At what biaxial strain in the (001) plane does the band gap of AlGa5As6 (Cm) equal 0.59 eV to within 0.01 eV? This is determined by PBE calculations in GPAW with local orbitals. Before the calculations reported here, each structure was relaxed using r2SCAN. Only the settings -1, -0.5, 0, +0.5 and +1 % can be computed.

Starting at 0 %, the result is 0.66 eV.

Since the result lies above the target and one run fixes no direction, a further run is made at +1 %. It yields 0.51 eV.

Assuming a straight line through the last two results, the target lies near +0.47 %. The run is made at the closest available setting, +0.5 %, and gives 0.59 eV.

The tolerance is met, and no further runs are needed. The search took three runs.